We look for the biaxial strain in the (001) plane that brings the elastic constant C13 of Si2GeSn (P-4m2) to 45.0 GPa, allowing a tolerance of 0.4 GPa. The calculations use PBEsol in Quantum ESPRESSO 7.5. Calculations are available only at -2, -1, 0, +1 and +2 %, so the answer has to be one of these settings.

The first run, at +2 %, gives 43.2 GPa. The first run used a setting at the end of the available range, and its result was too low. Only settings on one side therefore remain, and the next to try is +1 %, which gives 45.2 GPa. The result is therefore acceptable and no further runs are needed.